## Screening of films that contain indium by surface energy

A surface energy of 1.341 J/m², within 0.050 J/m², is the target of this search among 13 films that contain indium. For each candidate, the surface energy is obtained from a separate PBEsol calculation in VASP 6.6.1.

The following table lists the mean nearest-neighbour distance of every candidate, as known from earlier calculations.

```
candidate           crystal structure    film  mean nearest-neighbour distance (Å)
Al3In2AsP4(11-20)                 R3m   8.0 Å                                2.388
AlIn4P5(11-20)                    R3m   6.1 Å                                2.471
GaIn2Sb2As(11-20)                P3m1   4.4 Å                                2.610
InNi2Sb(010)                   Pmn2_1  12.2 Å                                2.521
Al4InAs2P3(100)                  Imm2   4.0 Å                                2.342
InCuO2(10-10)                    R-3m   4.8 Å                                1.872
Ga2In3As3P2(11-20)                R3m   4.1 Å                                2.440
InAuO2(10-10)                    R-3m   4.8 Å                                2.021
In3As2N(100)                    I-4m2   8.1 Å                                2.381
LiInTe2(11-20)                   P3m1   9.0 Å                                2.702
In3Sb2P(11-20)                   P3m1   6.7 Å                                2.681
NaInSe2(11-20)                   R-3m   6.0 Å                                2.686
AlInSbN(11-20)                   P3m1   3.9 Å                                2.068
```

In earlier results for films that contain indium, the surface energy is mostly lower when the mean nearest-neighbour distance is larger. The selection of candidates is based on this.

For In3As2N(100), the first candidate, the calculated surface energy is 0.528 J/m². This result is below the target, so a crystal with a smaller mean nearest-neighbour distance is taken next: InCuO2(10-10), whose mean nearest-neighbour distance is 1.872 Å. It gives 1.439 J/m². Drawing a straight line through the last two points, the target should sit near a mean nearest-neighbour distance of 1.927 Å. InAuO2(10-10) is nearest among those left, with 2.021 Å, and comes out at 1.374 J/m². This is within the tolerance around the target of 1.341 J/m², so this crystal is the one sought. The search is ended after three runs.